Which of 9 crystals of space group P2 that contain oxygen has a minimum direct gap of 2.442 eV, to within 0.090 eV? I answer it with PBEsol in Quantum ESPRESSO, one candidate after another.

Here is the formation energy for each candidate, as known from earlier calculations.

```json
[
  {"candidate": "TiSn3O8", "formation energy (eV/atom)": -2.0730},
  {"candidate": "ZrSiO4", "formation energy (eV/atom)": -3.0442},
  {"candidate": "GaCuW2O8", "formation energy (eV/atom)": -1.8807},
  {"candidate": "Si3GeO8", "formation energy (eV/atom)": -2.4794},
  {"candidate": "La2TaNbO8", "formation energy (eV/atom)": -3.2714},
  {"candidate": "Y2TaNbO8", "formation energy (eV/atom)": -3.3163},
  {"candidate": "ZrSiGeO6", "formation energy (eV/atom)": -2.5663},
  {"candidate": "NaInW2O8", "formation energy (eV/atom)": -2.0994},
  {"candidate": "Sc2TaNbO8", "formation energy (eV/atom)": -3.2288}
]
```

For crystals of space group P2 that contain oxygen, earlier results show the minimum direct gap mostly falling as the formation energy rises. I use this to pick the next candidate. NaInW2O8 goes first, at 3.049 eV. Since the result lies above the target, I pick GaCuW2O8, whose formation energy is higher at -1.8807 eV/atom. It gives 0.593 eV. A straight line through the last two results puts the target at a formation energy of about -2.0453 eV/atom. Of the crystals left, TiSn3O8 comes nearest (-2.0730 eV/atom), and it gives 2.466 eV. This lies within the tolerance, so the search ends with this crystal after three runs.